### Matching a required maximum zone-centre phonon frequency without LO shift within crystals of two elements

The search covers 12 crystals of two elements. Target: a maximum zone-centre phonon frequency without LO shift of 1105.66 cm⁻¹, tolerance 40.00 cm⁻¹. Each candidate is calculated separately with r2SCAN+D3(BJ) in the unnamed code.

Candidate mean nearest-neighbour distances from earlier calculations are tabulated below.

\begin{tabular}{lr}
\hline
candidate & mean nearest-neighbour distance (Å) \\
\hline
V2O5 (P2\_1/m) & 1.688 \\
MoSe2 (P6\_3/mmc) & 2.525 \\
SnS2 (CdI2 type) & 2.569 \\
SiO2 (C222\_1) & 1.606 \\
SnS2 (R-3m) & 2.569 \\
SiTe2 (Ibam) & 2.522 \\
YBr (P-3m1) & 2.907 \\
SiS2 (CdI2 type) & 2.301 \\
SnS2 (Fd-3m) & 2.569 \\
WS2 (R3m) & 2.404 \\
GaSb (wurtzite) & 2.638 \\
Sb2Te3 (R-3m) & 3.030 \\
\hline
\end{tabular}

For crystals of two elements, earlier results show that those with a larger mean nearest-neighbour distance mostly have a lower maximum zone-centre phonon frequency without LO shift. The next candidate is chosen on this basis.

The first candidate is SiO2, with a maximum zone-centre phonon frequency without LO shift of 1261.81 cm⁻¹. To bring the value down, a crystal with a larger mean nearest-neighbour distance is taken: V2O5, at 1.688 Å. Its result is 1103.22 cm⁻¹. This crystal satisfies the requirement, so no further candidates are checked. Total: two runs.